Of 12 crystals of space group R32, the one whose volume per atom equals 10.68 Å³ to within 0.30 Å³ is to be identified. Calculations are done singly, with PBEsol using GPAW.

As a guide, the mean atomic mass of each candidate is tabulated below.

```
candidate  mean atomic mass (u)
Ta3Nb3Si2                109.72
Nb3Pt2Mo3                119.59
Ag5Sn                    109.68
Zn5Be                     55.99
Au5Sn                    183.93
Zr3Nb3Hg2                119.20
CdSiO3                    37.70
Al3S2                     29.01
ZnSnO3                    46.42
Cu5Sn                     72.74
HgGeO3                    64.24
PbTiO3                    60.61
```

Earlier results for crystals of space group R32 show that those with a higher mean atomic mass mostly have a larger volume per atom. This trend guides the choice of candidates here. First, Au5Sn was calculated, giving 18.06 Å³. As the value is too high, the search moved to a lower mean atomic mass, choosing Ag5Sn (109.68 u). The calculation gave 17.56 Å³. Too high. Following the rule of thumb, CdSiO3 was chosen next for its lower mean atomic mass of 37.70 u, and it gave 10.22 Å³. Drawing a straight line through the previous two results pointed to a mean atomic mass of about 42.21 u. Among those left, ZnSnO3 (46.42 u) was closest. Its result was 11.35 Å³. The search ends here without a match. On the results so far and the rule that guided the search, the wanted crystal should have a mean atomic mass between 37.70 u and 46.42 u, yet none of the untried candidates falls in that range. The closest result was that of CdSiO3, at 10.22 Å³.